The question is which of 14 crystals of two elements reaches a product of resistivity and mean free path of 15.4 ×10⁻¹⁶ Ω m² to within 0.7 ×10⁻¹⁶ Ω m². Candidates are calculated one after another with PBEsol in VASP 6.6.1.

The candidates and their volume per atom, as obtained in earlier calculations, are set out below.

```
candidate           volume per atom (Å³)
AlAg3 (Fm-3m)                     16.257
LuAu2 (I4/mmm)                    19.289
RuS2 (rutile)                     16.882
In2Co (I4/mcm)                    18.258
VNi2 (Immm)                       10.989
Cu3Pd (I4/mmm)                    12.229
PtRh3 (I4/mmm)                    13.861
Na2Au (I4/mcm)                    24.555
MoSi2 (I4/mmm)                    13.285
ZrAl3 (Cu3Au type)                16.894
Al2Cu (P-3m1)                     14.368
CoSn (P6/mmm)                     16.389
CdAg (CsCl type)                  18.132
TiCo3 (I4/mmm)                    11.262
```

Among crystals of two elements, earlier calculations indicate that a larger volume per atom usually goes with a larger product of resistivity and mean free path, and the search is guided accordingly.

The first candidate is In2Co, and its product of resistivity and mean free path comes out at 9.7 ×10⁻¹⁶ Ω m². Too low. Moving to a larger volume per atom, the search takes LuAu2, whose volume per atom is 19.289 Å³, and obtains 15.3 ×10⁻¹⁶ Ω m². The result matches the target of 15.4 ×10⁻¹⁶ Ω m², so this crystal is the one looked for, found after two runs.